Wanted is the share of Mo replaced by Ta at which the density of Mo (bcc) comes to 12.3 g/cm³, give or take 0.3 g/cm³. The answer comes from calculations with PBEsol in Quantum ESPRESSO 7.5. The available settings are limited to 0, 25, 50, 75 and 100 %.

The first run is at 50 % and gives 14.1 g/cm³. The result is too high, and one run cannot show the direction. So the next run is at 0 %, which gives 10.4 g/cm³. A linear estimate from the last two runs puts the target at about 26 %. The closest setting on offer is 25 %. It gives 12.3 g/cm³. This is within the tolerance of the target. The search ends with three runs in total.